Which of 10 crystals that contain zinc has a Fermi velocity of 4.76 ×10⁵ m/s, within 0.30 ×10⁵ m/s? Candidates are run in turn with BLYP in SIESTA. For each candidate, the mean nearest-neighbour distance from earlier calculations is as follows.

```
candidate         mean nearest-neighbour distance (Å)
La2ZnRh (P4/mmm)                               3.2129
BaZn (CsCl type)                               3.5193
Y2ZnPt (P4/mmm)                                3.0702
La2ZnPd (P4/mmm)                               3.2679
MgZn (Pmma)                                    2.8404
La2ZnAu (P4/mmm)                               3.3125
ZnCu (Pmma)                                    2.5934
La2ZnPt (P4/mmm)                               3.2490
Ca2ZnPt (Amm2)                                 2.8814
La2ZnAg (P4/mmm)                               3.3218
```

Among crystals that contain zinc, a larger mean nearest-neighbour distance has mostly gone with a lower Fermi velocity in earlier results, and the search uses this to choose the next candidate.

Starting with La2ZnPd, the calculated Fermi velocity is 3.55 ×10⁵ m/s. Too low. Moving to a smaller mean nearest-neighbour distance, La2ZnRh (3.2129 Å) is calculated and yields 3.67 ×10⁵ m/s. The value falls short of the target. Next is Ca2ZnPt, which has a smaller mean nearest-neighbour distance (2.8814 Å). Result: 4.90 ×10⁵ m/s. The value agrees with 4.76 ×10⁵ m/s within tolerance, which identifies this crystal as the one being searched for.